The mean nearest-neighbour distance of TiO2 (P4_2/mnm) is to be brought to 1.9806 Å, within 0.0010 Å. The required strain along [001] under uniaxial stress is found by runs with revPBE, done in Quantum ESPRESSO 7.5. The runs are limited to 0, +1, +2 and +3 %.

The search is started at +3 %. The result is 1.9900 Å.

The present value is too high. The side to search is set by a known relation: stretching a crystal usually moves its atoms apart. Accordingly +1 % is used. It yields 1.9727 Å.

A straight line through the last two results points to about +1.9 %. The closest available setting, +2 %, gives 1.9812 Å.

With this, the tolerance is met after three runs. No further runs are made.